**Setting the minimum direct gap of AlN (zinc blende) by variation of pressure**

Target: minimum direct gap of AlN (zinc blende) equal to 5.18 eV, within 0.06 eV. The pressure needed is found from r2SCAN calculations in the unnamed plane-wave code. No settings other than -2, -1, 0, 0.9, 2.1, 4.5, 9, 15, 22.5 and 30 GPa can be run.

Run 1, at 2.1 GPa: 4.93 eV.
Result too low. A second setting, 15 GPa, is tested to fix the direction. It gives 5.44 eV.
The linear estimate is about 8.42 GPa. Nearest setting: 9 GPa. Result: 5.22 eV.
This falls within the tolerance, so no further settings were tried.